### Search over share of Rb replaced by K for a target lattice parameter b of RbTaO3 (C2/m)

I searched for the share of Rb replaced by K that gave RbTaO3 (C2/m) a lattice parameter b of 8.516 Å within 0.003 Å, calculating each setting with PBEsol in VASP 6.6.1. The calculations could only be run at 0, 25, 50, 75 and 100 %.

My first run was at 25 %. It gave 8.486 Å. Too low, and one point was not enough to know the direction. A second run at 75 % gave 8.452 Å. The last step had gone the wrong way, so the next run was at 0 %, on the other side. It gave 8.515 Å. The result was within the tolerance, which ended the search after three runs.